Screening crystals that contain tungsten for a given mean nearest-neighbour distance

This section looks for a mean nearest-neighbour distance of 2.809 Å, within 0.040 Å, among 14 crystals that contain tungsten. We compute the mean nearest-neighbour distance of each candidate separately, with PBE in VASP 6.6.1. For all candidates, the mean atomic mass is known in advance. It is given below.

```json
[
  {"candidate": "TaW2CN2", "structure": "P3m1", "mean atomic mass (u)": 98},
  {"candidate": "Ti4WMo3C4N4", "structure": "P3m1", "mean atomic mass (u)": 48},
  {"candidate": "Sr2NiWS6", "structure": "Fm-3m", "mean atomic mass (u)": 61},
  {"candidate": "WSnTe8", "structure": "P422", "mean atomic mass (u)": 132},
  {"candidate": "TiAl2W", "structure": "P3m1", "mean atomic mass (u)": 71},
  {"candidate": "W2C", "structure": "P-31m", "mean atomic mass (u)": 127},
  {"candidate": "HfTaW4", "structure": "F-43m", "mean atomic mass (u)": 182},
  {"candidate": "VW2Si3Ge3", "structure": "Cm", "mean atomic mass (u)": 80},
  {"candidate": "WSnO5", "structure": "I4mm", "mean atomic mass (u)": 55},
  {"candidate": "Hf2WSiO8", "structure": "I-4m2", "mean atomic mass (u)": 58},
  {"candidate": "TiWO5", "structure": "Pmm2", "mean atomic mass (u)": 45},
  {"candidate": "Ti2W2C3N", "structure": "Fmm2", "mean atomic mass (u)": 64},
  {"candidate": "HfNbW2Si4", "structure": "Pmm2", "mean atomic mass (u)": 94},
  {"candidate": "RuWO4", "structure": "Pmmm", "mean atomic mass (u)": 58}
]
```

Earlier work on crystals that contain tungsten shows a trend. A higher mean atomic mass mostly comes with a larger mean nearest-neighbour distance. The next candidate is chosen with this in mind.

We start with Ti4WMo3C4N4. The calculated mean nearest-neighbour distance is 2.167 Å. The result is too low. We turn to a higher mean atomic mass and choose W2C (127 u). It yields 2.112 Å. The result for W2C moved away from the target. This goes against the rule of thumb. So the mean atomic mass is not all that counts. The search goes on. Since the result is too low, HfTaW4 comes next. Its mean atomic mass of 182 u is higher. The calculation gives 2.824 Å. The crystal matches the target within the tolerance. The search ends.